Among 14 crystals of three elements, we seek one with a minimum direct gap of 1.79 eV within 0.10 eV. The minimum direct gap is calculated for one candidate at a time with PBE0@PBE in GPAW. Prior to these calculations, all structures had been relaxed using rev-vdW-DF2.

The table below lists the previously known mean atomic mass of each candidate.

```
candidate,structure,mean atomic mass (u)
B3SbN2,P31m,30.4
WBr2O2,Pmma,75.1
SnSeS,P-3m1,76.6
WMo3Se8,P-6m2,92.0
Zr2SeS3,P3m1,59.6
GeBi4Te7,P-3m1,150.1
Mo4Te7Se,Pm,113.0
BaSnF4,P4/nmm,55.3
Sn2SeS,Pmc2_1,87.1
Mg3GeO4,Cm,26.2
Mo2SeS3,P3m1,61.2
SnPbO2,P4/nmm,89.5
W2SeS3,P3m1,90.5
ZrSnF6,P2/c,40.5
```

As earlier results for crystals of three elements show, candidates whose mean atomic mass is higher usually have a minimum direct gap that is smaller. The search is steered by this trend.

1. Calculation of the minimum direct gap of WMo3Se8, the first candidate, gives 2.62 eV.
2. The value lies above the target. The next candidate, Mo4Te7Se, has a higher mean atomic mass of 113.0 u and gives 1.79 eV.

With this result, the desired crystal has been found after two runs in total.